### Which biaxial strain in the (001) plane gives the target density for WO3 (ReO3 type)

I wanted to find the biaxial strain in the (001) plane at which WO3 (ReO3 type) had a density of 6.99 g/cm³, to within 0.02 g/cm³, and ran PBEsol calculations in CP2K 2026.2 to find it. The calculations could only be run at 0, +0.8, +1.6 and +2.4 %.

I started at 0 %, which gave 7.09 g/cm³. Since stretching a crystal usually lowers its density and the current value was too high, the next run went to +1.6 %. That run gave 6.88 g/cm³. A straight line through the last two runs reached the target at about +0.76 %. The nearest available setting was +0.8 %, which gave 6.98 g/cm³. That was within the tolerance of the target, so the search stopped there.

For reference, these were all the runs, in the order they were done:

| strain (%) | density (g/cm³) |
|---|---|
| 0 | 7.09 |
| 1.6 | 6.88 |
| 0.8 | 6.98 |